The search covers 14 crystals of space group R3m that contain oxygen. Goal: an effective hole mass of 2.74 mₑ, within 0.09 mₑ. Each candidate is run separately with PBEsol in VASP 6.6.1.

The minimum direct gap of every candidate is known from earlier calculations and listed below.

| candidate | minimum direct gap (eV) |
|---|---|
| ScGaO3 | 2.06 |
| WSiSn2O8 | 2.06 |
| LiSbSO | 1.98 |
| YGe3H3O6 | 2.09 |
| LaN3O6 | 2.28 |
| CaTiO3 | 2.94 |
| HfSnPb2O6 | 2.97 |
| KPCO | 3.55 |
| LiSbTeO | 1.46 |
| HfGeO3 | 3.58 |
| ScInCd3O6 | 0.53 |
| LiSbSeO | 1.89 |
| Mg3Al2O6 | 3.64 |
| KSiAsO | 0.54 |

In earlier results on crystals of space group R3m that contain oxygen, minimum direct gaps and effective hole masses mostly rise together: a larger minimum direct gap, a larger effective hole mass. That guides the choice.

A first run on HfSnPb2O6 returns an effective hole mass of 0.88 mₑ. To bring the value up, the next candidate has a larger minimum direct gap: Mg3Al2O6 (3.64 eV). It returns 2.79 mₑ. Done in two runs: this crystal is the one that was looked for.